We searched among 12 crystals of four elements for one with an effective electron mass of 0.129 mₑ, within 0.030 mₑ, calculating the effective electron mass with r2SCAN in GPAW 26.7.0 for one candidate at a time.

The table below lists the minimum direct gap of each candidate, as known from earlier calculations.

| candidate | minimum direct gap (eV) |
|---|---|
| MgZnCd2O4 (Pm) | 0.93 |
| K2CaC2O6 (R-3m) | 5.14 |
| CaSn2PbO6 (P4/mmm) | 3.41 |
| RbScZnN2 (P-4m2) | 2.28 |
| Y2Sc3Al3N8 (Cm) | 1.62 |
| NaAgGeS3 (P2_1) | 1.89 |
| KHf2BiO6 (Amm2) | 4.44 |
| K2Cu2TeSe (P4mm) | 0.94 |
| MgZnSiO4 (Imma) | 4.00 |
| NbCu3Te2S2 (Cmm2) | 1.63 |
| Zn2BeHg3Te6 (Cm) | 0.60 |
| Ba2ZrHfO6 (Fm-3m) | 3.90 |

For crystals of four elements, a larger minimum direct gap has mostly been found alongside a larger effective electron mass in earlier results, which informed the order in which candidates were examined. For the first candidate, Y2Sc3Al3N8, we obtain an effective electron mass of 0.495 mₑ. As the value lies above the target, the search continued with Zn2BeHg3Te6, which has a smaller minimum direct gap of 0.60 eV and gives 0.061 mₑ. A straight line through the last two results puts the target at a minimum direct gap of about 0.76 eV. Of those left, MgZnCd2O4 comes nearest (0.93 eV), and it gives 0.191 mₑ. The search does not yield a crystal with the desired properties. On the basis of the results already in hand and the rule that directed the choice of candidates, such a crystal would have a minimum direct gap from 0.60 eV to 0.93 eV, but none of the untried candidates lies in this range. The nearest approach to it came from MgZnCd2O4, with 0.191 mₑ.